## Finding a crystal with a given work function among films that contain oxygen

The aim of this search is to find which of 9 films that contain oxygen has a work function of 4.412 eV, within 0.070 eV. The work function is calculated with PBE in GPAW for one candidate at a time.

Earlier calculations provide the mean nearest-neighbour distance of each candidate, and the table below summarises them.

| candidate | crystal structure | film | mean nearest-neighbour distance (Å) |
|---|---|---|---|
| CaSc2CO2(100) | I4/mmm | 5.9 Å | 2.163 |
| SrMnPbO4(001) | – | 12 Å, Pb at the surface | 2.106 |
| SrFePbO4(001) | – | 12 Å, Pb at the surface | 2.093 |
| VO2(001) | rutile | 4.3 Å | 1.817 |
| Na6PbO5(100) | I4mm | 3.9 Å | 2.160 |
| TaNb3O8(010) | Cmmm | 7.0 Å | 1.949 |
| NaCoO2(11-20) | P6_3/mmc | 5.9 Å | 1.957 |
| Ti2O3(100) | Pnma | 7.9 Å | 1.963 |
| MoGeO4(010) | Cmmm | 10.1 Å | 1.905 |

Earlier results for films that contain oxygen indicate that a larger mean nearest-neighbour distance mostly goes together with a smaller work function. The choice of candidates was based on this.

The first calculation is made for SrMnPbO4(001) and gives 4.102 eV. With the result too low, SrFePbO4(001) is chosen next for its smaller mean nearest-neighbour distance of 2.093 Å. It gives 3.639 eV. With SrFePbO4(001), the result moved in the direction opposite to the one suggested by the mean nearest-neighbour distance. The rule of thumb is thus only approximate, and the search proceeds. With the result too low, Ti2O3(100) is chosen next for its smaller mean nearest-neighbour distance of 1.963 Å. It gives 4.365 eV. This value meets the target within the tolerance, so this crystal is the one being looked for.